The aim was to identify which of 13 crystals that contain titanium had an elastic constant C44 of 59.80 GPa within 4.00 GPa. Candidates were calculated one after the other with SevenNet-0 in SevenNet 0.13.0.

For each candidate, the volume per atom had been obtained in earlier calculations. These values are shown below.

| candidate | structure | volume per atom (Å³) |
|---|---|---|
| Ca2TiRuO6 | Fm-3m | 11.948 |
| Mg2HfTiO6 | P4/mmm | 12.409 |
| TiRhAs | half-Heusler | 17.277 |
| La2Ti3PdO10 | I-4m2 | 12.637 |
| Ti2TaSiC2 | P-6m2 | 12.407 |
| HfTiCN | P4/mmm | 11.098 |
| TiTaMo | I4mm | 16.749 |
| Ti2V2Mn2FeCo | P4mm | 12.390 |
| ZrTiN2 | P4/mmm | 11.099 |
| TiTaO4 | I-4m2 | 12.620 |
| HfTi2Nb2N5 | R3m | 10.624 |
| TiSn3Te8 | R-3m | 33.572 |
| Ti3Ta3Si2C4 | P3m1 | 12.564 |

For crystals that contain titanium, earlier results indicated that the elastic constant C44 was mostly lower when the volume per atom was larger. The choice of candidates followed this trend.

We began with Ti2V2Mn2FeCo, which gave 18.72 GPa.

The result fell short of the target, so a candidate with a smaller volume per atom was calculated next. For HfTi2Nb2N5, with 10.624 Å³, the result was 149.50 GPa.

The last two results, joined by a straight line, pointed to a volume per atom of about 11.835 Å³. Among those left, Ca2TiRuO6 was closest at 11.948 Å³, and it gave 58.58 GPa.

The result met the target of 59.80 GPa within the tolerance, and this crystal was taken as the one sought.